## Search over share of Ti replaced by Hf for a target density of states near the Fermi level of TiS (WC type)

It is to be determined at which share of Ti replaced by Hf the density of states near the Fermi level of TiS (WC type) is 0.108 states/eV per atom, with a tolerance of 0.009 states/eV per atom. v2-sregTM calculations in VASP 6.6.1 are used for this. Prior to these calculations, all structures were relaxed with r2SCAN. Only the settings 0, 12.5, 50, 75 and 100 % are available for the runs.

A first run was made at 12.5 %, giving 0.272 states/eV per atom. As the value is too high and the direction could not yet be judged, a second run was carried out at 0 %. A value of 0.293 states/eV per atom was obtained. The next run was made on the other side, at 50 %, because the last step had gone the wrong way. It gave 0.204 states/eV per atom. The next run was made further along, at 100 %, because the last step had not gone far enough. It gave 0.111 states/eV per atom. The value is accepted, since it falls within the tolerance of the target. The search ends after four runs.